**Finding the pressure that gives Ge7Pb (P3m1) a chosen mean nearest-neighbour distance**

This section looks for the pressure at which Ge7Pb (P3m1) has a mean nearest-neighbour distance of 2.4540 Å. A deviation of 0.0020 Å is allowed. The calculations use PET-OMAD-S in UPET. Runs are possible only at the following settings: 0, 1, 2, 3 and 4 GPa.

At 0 GPa, the first run gives 2.4932 Å. So far the result is too high. Since pressure usually brings the atoms closer together, the next setting should be 1 GPa. The run with 1 GPa gives 2.4794 Å.

A linear estimate from the last two runs puts the target near 2.8 GPa. The closest setting I can use is 3 GPa. The result there is 2.4548 Å. This is within the tolerance. The search is complete.